## Finding the biaxial strain in the (001) plane that gives LiAu3 (I4/mmm) the wanted volume per atom

The question was at which biaxial strain in the (001) plane the volume per atom of LiAu3 (I4/mmm) reached 17.22 Å³, within 0.02 Å³. I answered it with calculations using PBE in GPAW. Only the settings 0, +0.75, +1.5 and +2.25 % were available for runs, so I could not check anything in between.

My first run was at 0 %. It gave 17.09 Å³. Since stretching a crystal usually gives it more volume and the current value was too low, the next run went to +0.75 %. That run gave 17.19 Å³. The last step had gone the right way but not far enough, so the next run was at +2.25 %, further on. It gave 17.33 Å³. The target lay between the results at +0.75 % and +2.25 %, so the next run was at +1.5 %, between the two. It gave 17.27 Å³. The target of 17.22 Å³ could not be reached with the available settings. It sat between the results for the adjacent settings +0.75 % and +1.5 %, neither of which was within the tolerance. +0.75 % was the closer one, at 17.19 Å³, and linear interpolation suggested about +1.03 %.